Calculations with PBEsol, carried out in Quantum ESPRESSO, are used to find the biaxial strain in the (0001) plane that brings the band gap of ZrSiC2 (R3m) to 0.945 eV, within 0.009 eV. The data cover the settings 0, +1.2, +2.4 and +3.6 % and no others.

A first calculation at +1.2 % returns 0.998 eV.

The result exceeds the target. To find the direction, a second run follows at +3.6 % and yields 1.126 eV.

A straight line through the last two runs reaches the target at about +0.2 %. The nearest available setting is 0 %, which gives 0.940 eV.

The search is complete after three runs, since the result lies within the tolerance.